## Adjustment of thickness of a film with (11-20) faces to reach the required minimum direct gap of GaAlAs2 (R3m)

At which thickness of a film with (11-20) faces does the minimum direct gap of GaAlAs2 (R3m) come to 1.434 eV, within 0.040 eV? PBEsol calculations in VASP 6.6.1 were used to find out. No runs could be made outside the settings 4, 8, 12.1 and 16.1 Å.

A first calculation at 12.1 Å returned 1.216 eV.

Too low. A further run at 4 Å was made to establish the direction and returned 1.809 eV.

The runs at 4 Å and 12.1 Å fell on either side of the target. The intermediate setting 8 Å gave 1.413 eV.

The result met the target of 1.434 eV within the tolerance, so no further runs were made.